### Searching among crystals with the cubic perovskite structure for a chosen minimum direct gap

This study searches among 9 crystals with the cubic perovskite structure for one with a minimum direct gap of 3.44 eV, to within 0.08 eV, calculating candidates one by one with HSE06 in VASP. Before these calculations, all structures were relaxed with PBEsol.

The table below gives the known mean atomic mass of every candidate.

```
candidate  mean atomic mass (u)
ZrGeO3                    42.37
KCdF3                     41.70
CsPbBr3                  115.96
NaCdCl3                   48.35
RbGeI3                   107.76
TiGeO3                    33.70
GeSiO3                    29.74
KTaO3                     53.61
HfGeO3                    59.82
```

Earlier results for crystals with the cubic perovskite structure show that those with a higher mean atomic mass mostly have a smaller minimum direct gap. This trend guides the choice of the next candidate. The first calculation, for RbGeI3, yields a minimum direct gap of 0.83 eV. Since the last result is too low, HfGeO3 is chosen next for its lower mean atomic mass of 59.82 u. The calculation gives 2.90 eV. A straight line through the last two results puts the target at a mean atomic mass of about 47.31 u. Of the crystals left, NaCdCl3 comes nearest (48.35 u), and it gives 4.25 eV. Joining the last two results with a straight line points to a mean atomic mass of about 55.23 u. Among those still untried, KTaO3 (53.61 u) is nearest, and its result is 4.17 eV. After four runs, the search ends without a match. The results so far, taken together with the rule that guided the search, indicate that the wanted crystal should have a mean atomic mass between 53.61 u and 59.82 u. None of the untried candidates falls in that range, however. The closest result was that of HfGeO3, at 2.90 eV.